**Finding the thickness of a film with (110) faces at which InP (zinc blende) reaches a target electron affinity**

Finding the thickness of a film with (110) faces at which the electron affinity of InP (zinc blende) is 4.18 eV, within 0.02 eV, took several LDA calculations in SIESTA, which I describe below. Before these calculations, the structures were relaxed with PBEsol. Bear in mind that the calculations can be set up at 4.2, 8.4, 12.5 and 16.7 Å and at no other settings.

To begin with I tried 4.2 Å, which gave 3.70 eV.

Because the run at the end of the range already gave too low a value, the remaining candidates all lay on one side of it. Of those, 8.4 Å was next, and it gave 4.00 eV.

Since the last step helped but did not go far enough, I pushed on to 16.7 Å, where the result was 4.17 eV.

Since this lies within the tolerance, the search was complete after three runs.

Here are all the runs I just described, in the order I made them:

```
thickness (Å)  electron affinity (eV)
4.2                              3.70
8.4                              4.00
16.7                             4.17
```